Exercise: a search through crystals of space group P-42m for a chosen transverse speed of sound

Which of 12 crystals of space group P-42m has a transverse speed of sound of 1.744 km/s, within 0.070 km/s? We calculate the transverse speed of sound with LDA in CP2K, one candidate at a time. The following table shows the volume per atom for all candidates, known from earlier calculations.

```
candidate   volume per atom (Å³)
Si5Ge2C                     17.2
Al4Bi2SbAs                  27.9
Al2HgTe4                    31.0
Ga4SbAsP2                   22.2
In4SbAs2P                   28.4
ZnAl2Te4                    29.1
In4SbAsP2                   27.7
Si5GeSn2                    22.8
Al4SbAsP2                   22.5
AlGaIn2N4                   12.8
Si5Sn2Pb                    24.5
CaCdHg6S8                   25.3
```

To choose the next candidate, we use a trend seen in earlier results for crystals of space group P-42m: those with a larger volume per atom mostly have a lower transverse speed of sound.

First we calculate Si5GeSn2 and obtain 3.535 km/s. Too high. Next is Al2HgTe4, whose volume per atom is larger, at 31.0 Å³. Its result is 1.761 km/s. That is close enough to the target of 1.744 km/s, so the search ends with this crystal after two runs.